### Which of the crystals that contain selenium had the wanted formation energy

Among 8 crystals that contain selenium, one was sought with a formation energy of −0.9456 eV/atom, within 0.0300 eV/atom. The PBE+D3(BJ) calculations, run in GPAW 26.7.0, took one candidate at a time. For each candidate, the volume per atom was known from previous calculations. These values are collected in the following table.

| candidate | structure | volume per atom (Å³) |
|---|---|---|
| ScPTe2Se2 | P-6m2 | 23.57 |
| VW3SeS7 | P3m1 | 17.50 |
| ZrTiSeS5 | Pm | 19.54 |
| HfPt2Se6 | P-3m1 | 21.52 |
| Ti3VSe3S5 | P3m1 | 18.93 |
| Ga3Te2Se | Cm | 28.04 |
| Sb2Te2Se | R-3m | 29.51 |
| W3MoSe4S4 | Pm | 18.63 |

Among crystals that contain selenium, a larger volume per atom had mostly gone together with a higher formation energy in earlier results. The search made use of this.

The calculation for Ga3Te2Se, the first candidate, gave −0.3883 eV/atom.

Since the value was above the target, HfPt2Se6 was tried next, with a smaller volume per atom of 21.52 Å³. The result was −0.6830 eV/atom.

Too high, and the search moved to a smaller volume per atom, choosing W3MoSe4S4 (18.63 Å³), which gave −0.7823 eV/atom.

The value was too high, pointing to a smaller volume per atom. The next candidate, VW3SeS7 with 17.50 Å³, gave −0.9333 eV/atom.

This was the crystal in question, since its value lay within the tolerance of the target.